Among 8 crystals that contain aluminium, one with an elastic constant C11 of 428 GPa, within 10 GPa, was sought. The elastic constant C11 was calculated for one candidate at a time with ABINIT at the LDA level.

The candidates are listed below together with their mean nearest-neighbour distance, taken from earlier calculations.

| candidate | structure | mean nearest-neighbour distance (Å) |
|---|---|---|
| Al2SbAs | P-4m2 | 2.51 |
| Al3As2P | I-4m2 | 2.40 |
| Al2InAsP2 | I-4m2 | 2.40 |
| Al2BAsP2 | I-4m2 | 2.21 |
| ScAlN2 | R-3m | 2.09 |
| ScAl2N3 | I-4m2 | 1.92 |
| Al2GaAsP2 | I-4m2 | 2.36 |
| InAlN2 | R-3m | 2.12 |

For crystals that contain aluminium, it was found earlier that the elastic constant C11 is mostly lower where the mean nearest-neighbour distance is larger. This trend is used in selecting candidates.

For Al2InAsP2, calculated first, the result was 142 GPa.

Since the last result was too low, a candidate with a smaller mean nearest-neighbour distance was taken. For ScAlN2 (2.09 Å), 502 GPa was obtained.

A linear estimate from the last two results placed the target at a mean nearest-neighbour distance of about 2.15 Å. The nearest candidate left was InAlN2 (2.12 Å), which gave 434 GPa.

This crystal is therefore the one that was sought, and the search is ended.